**Setting the lattice parameter a of HgSiSb2 (R3m) by pressure**

This section determines the pressure at which HgSiSb2 (R3m) has a lattice parameter a of 4.40 Å, within 0.01 Å, using MACE-MPA-0 in MACE. For this search, the permitted settings are 0, 1.5, 3 and 4.5 GPa and no others.

Starting at 0 GPa, the calculation yields 4.56 Å.

Because pressure usually shortens the lattice parameters, a value that is too high calls for a move toward 3 GPa. The run there gives 4.45 Å.

From a linear estimate through the last two runs, the target lies at about 4.4 GPa. The closest setting, 4.5 GPa, gives 4.40 Å.

This lies within the tolerance, and the search ends here.